Matching a chosen formation energy within crystals that contain barium

A formation energy of -1.27 eV/atom, to within 0.09 eV/atom, is wanted from among 13 crystals that contain barium. The formation energy is worked out in SevenNet 0.13.0 with SevenNet-l3i5, one crystal at a time. Values of mean nearest-neighbour distance for the candidates come from earlier calculations and are given below.

```
candidate             mean nearest-neighbour distance (Å)
BaSr2HfTi2O9 (P-3m1)                                2.160
K2Ba3Sr3 (R3m)                                      4.164
BaCaSn2O6 (Pmm2)                                    2.178
BaPbO3 (Imma)                                       2.310
BaCaPb2O6 (P4/mmm)                                  2.324
BaZrNbPbO6 (F-43m)                                  2.241
BaSrCuP2 (Cmc2_1)                                   2.653
BaSrTa2O6 (Fm-3m)                                   2.220
BaSn2PbS6 (P4/mmm)                                  2.719
Ba3CdP2O (P4/mmm)                                   2.579
BaSrAs (I4/mmm)                                     3.239
Ba2CaB2O6 (C2/m)                                    1.735
Ba2TaBiO6 (R-3)                                     2.197
```

Among crystals that contain barium, a larger mean nearest-neighbour distance has mostly gone with a higher formation energy in earlier results. The search uses this as a guide, within crystals that contain barium.

The first candidate is BaSrAs, with a formation energy of -0.83 eV/atom. Since the value is too high, BaSn2PbS6 is chosen for its smaller mean nearest-neighbour distance of 2.719 Å. Its result is -0.56 eV/atom. The result for BaSn2PbS6 moved away from the target, against the rule of thumb. So mean nearest-neighbour distance is not all that counts. The search continues. Since the value is too high, BaPbO3 is chosen for its smaller mean nearest-neighbour distance of 2.310 Å. Its result is -1.70 eV/atom. Linear estimate from the last two results: a mean nearest-neighbour distance of about 2.464 Å. The closest remaining candidate is Ba3CdP2O, at 2.579 Å. It gives -1.24 eV/atom. This crystal is the one sought. The search is complete after four runs.